### Finding the biaxial strain in the (001) plane that gives In2AsP (Pm) a chosen density

For In2AsP (Pm), the question is which biaxial strain in the (001) plane gives a density of 5.090 g/cm³ within 0.008 g/cm³. It is answered with PET-MAD-S 1.6 calculations, run in UPET. Only the settings 0, +0.8, +1.6 and +2.4 % are available for runs.

The first run, at 0 %, gives 5.154 g/cm³. Here the value is too high, and stretching a crystal usually lowers its density. This points to +1.6 % as the next setting, which yields 5.040 g/cm³. Following a straight line through the last two runs, the target lies near +0.90 %. The next run uses +0.8 %, the nearest setting, and gives 5.095 g/cm³. The result lies within the tolerance, and the search stops here.

Below, the same runs are summarized in a single table, ordered as they were carried out.

```
strain (%)  density (g/cm³)
0                     5.154
1.6                   5.040
0.8                   5.095
```